## Candidate selection for a required band gap among crystals that contain gallium

The task is to find which of 12 crystals that contain gallium has a band gap of 0.679 eV, to within 0.100 eV. The band gap is calculated for one candidate at a time with HSE06@PBE in GPAW 26.7.0. The geometries used here are those obtained from an earlier relaxation with PBEsol. For guidance, the mean atomic mass of each candidate, already known, is tabulated below.

```
candidate	structure	mean atomic mass (u)
Ba3TaGa3Si2O14	P321	47
AlGa2Sb3	P3m1	89
AlGa5As4P2	R3	61
AlGa2InO6	Pm	38
Ga3InB2P6	P3m1	44
Al5GaAsPN4	P3	31
Ga4Sb2AsP	Cm	79
Al2Ga2As3P	P-4m2	56
GaTlTeSe	Fmmm	120
GaIn2Sb3N6	Cm	62
Al2Ga2SbAs3	Pm	67
Cs4Li2GaInCl12	I4/mmm	58
```

Past results for crystals that contain gallium suggest that a higher mean atomic mass mostly means a smaller band gap, and this is used to guide the search. First candidate: Ga4Sb2AsP, giving a band gap of 0.901 eV. Being too high, this points towards a higher mean atomic mass. The candidate AlGa2Sb3, with a mean atomic mass of 89 u, gives 0.904 eV. The result for AlGa2Sb3 does not follow the trend with mean atomic mass, so the mean atomic mass is clearly not all that counts. Since the value is too high, the search moves to a higher mean atomic mass and takes GaTlTeSe (120 u), which yields 0.666 eV. This is the crystal sought, and the search ends after three runs.